Searching crystals that contain tin for a crystal of given band gap

The task is to find which of 13 crystals that contain tin reaches a band gap of 3.156 eV ±0.100 eV. Candidates are run one by one with PBEsol in ABINIT.

Each candidate's formation energy, from earlier calculations:

<table>
<tr><th>candidate</th><th>formation energy (eV/atom)</th></tr>
<tr><td>SnSiO4 (Pmn2_1)</td><td>−2.1053</td></tr>
<tr><td>Au2PdSn (P-6m2)</td><td>−0.0048</td></tr>
<tr><td>CuAuSn2 (P-3m1)</td><td>−0.1506</td></tr>
<tr><td>ZrHfTiSnO8 (C222)</td><td>−2.9361</td></tr>
<tr><td>InAuSn (half-Heusler)</td><td>−0.2043</td></tr>
<tr><td>AgAu2Sn (P-6m2)</td><td>−0.0039</td></tr>
<tr><td>SnC7 (P3m1)</td><td>0.8980</td></tr>
<tr><td>Si15Sn (Amm2)</td><td>0.0398</td></tr>
<tr><td>Zr3Sn3N8 (R-3m)</td><td>−0.7527</td></tr>
<tr><td>Na2SnO3 (Cmcm)</td><td>−1.6117</td></tr>
<tr><td>ZrHfTiSnO8 (P2)</td><td>−2.9389</td></tr>
<tr><td>ZnBeSn2As4 (I-4)</td><td>−0.1514</td></tr>
<tr><td>BaCaSn2O6 (Pm)</td><td>−2.2046</td></tr>
</table>

Among crystals that contain tin, those with a higher formation energy have mostly had a smaller band gap in earlier results. That guides which candidate to try.

The first candidate is CuAuSn2, with a band gap of 0.000 eV.

Too low. A lower formation energy should help, so the next candidate is ZrHfTiSnO8 (C222), with a formation energy of −2.9361 eV/atom. It gives 3.106 eV.

It matches 3.156 eV, which ends the search after two runs.